Searching crystals that contain iridium for a target Fermi velocity

Goal: among 10 crystals that contain iridium, one with a Fermi velocity of 4.149 ×10⁵ m/s, within 0.090 ×10⁵ m/s. Candidates run one by one with LDA in VASP. Relaxation of the structures was done earlier, with PBEsol.

Candidates and their known mean atomic mass:

| candidate | mean atomic mass (u) |
|---|---|
| IrRu (C2/m) | 146.6 |
| AlIr (CsCl type) | 109.6 |
| Co3Ir (P-6m2) | 92.3 |
| LiIr3 (Imm2) | 145.9 |
| CuIr2 (fluorite) | 149.3 |
| AlCoCuIr (I-4m2) | 85.4 |
| CuIr (P4/mmm) | 127.9 |
| Mn2IrGe (F-43m) | 93.7 |
| Mn2CoIr (C2/m) | 90.3 |
| VIr3 (I4/mmm) | 156.9 |

In earlier results for crystals that contain iridium, the Fermi velocity is mostly higher when the mean atomic mass is higher. This is used to pick candidates.

Run 1 is AlCoCuIr, with Fermi velocity at 2.227 ×10⁵ m/s. The value lies below the target, and a candidate with a higher mean atomic mass is taken: CuIr (127.9 u), which gives 3.512 ×10⁵ m/s. The last two results, joined by a straight line, reach the target at a mean atomic mass of approximately 149.0 u. The next candidate is therefore CuIr2 (149.3 u), giving 3.614 ×10⁵ m/s. The result is too low, so VIr3 follows, its mean atomic mass higher at 156.9 u. Result 4.181 ×10⁵ m/s. This is the crystal sought, found after four runs.